Finding the biaxial strain in the (0001) plane at which Ge3N4 (P6_3/m) reaches a given density

Which biaxial strain in the (0001) plane gives Ge3N4 (P6_3/m) a density of 5.34 g/cm³, to within 0.01 g/cm³? Calculations with PET-MAD-S 1.6 in UPET are used to find out. Consider only -1.5, -0.75, 0, +0.75 and +1.5 %, since runs at any other setting are not possible here.

The run at 0 % returns 5.28 g/cm³. The value so far is too low. Since stretching a crystal usually lowers its density, the next setting is -0.75 %. It gives 5.34 g/cm³. This meets the target of 5.34 g/cm³ within the tolerance. The search ends after two runs.